The search covers 9 crystals that contain carbon, with the goal of a band gap of 2.38 eV to within 0.10 eV. Candidates are calculated one by one with rVV10 as implemented in VASP.

For all candidates, the mean atomic mass is available in advance, as shown below.

| candidate | structure | mean atomic mass (u) |
|---|---|---|
| ZrSi3Ge2C2 | P3m1 | 43.10 |
| H4SeCN2 | P-42_1m | 15.38 |
| PbH9C3Cl | P2_1/m | 20.55 |
| H8C14N | C2/c | 8.27 |
| As2TeH4C | P2_1/c | 36.69 |
| GePbC2 | P-6m2 | 75.96 |
| Nb2Si4C5 | R-3m | 32.56 |
| Si4Ge2SnC3 | P3m1 | 41.23 |
| Ge2Te5SeC | P3m1 | 97.14 |

For crystals that contain carbon, earlier results show a general trend: where the mean atomic mass is higher, the band gap is mostly smaller. This trend guides the choice.

The search begins with PbH9C3Cl, and the calculation gives 3.30 eV. Since the result is above the target, a crystal with a higher mean atomic mass is chosen next. This is Si4Ge2SnC3, whose mean atomic mass is 41.23 u, and its result is 0.00 eV. A straight line fitted to the previous two results reaches the target at a mean atomic mass of about 26.32 u. Of those not yet calculated, Nb2Si4C5 (32.56 u) comes nearest and yields 0.00 eV. The search ended without a match. Judging from the results so far and the rule that guided the search, the sought crystal should have a mean atomic mass between 20.55 u and 32.56 u, but none of the untried candidates falls in that range. The closest result, 3.30 eV, belonged to PbH9C3Cl.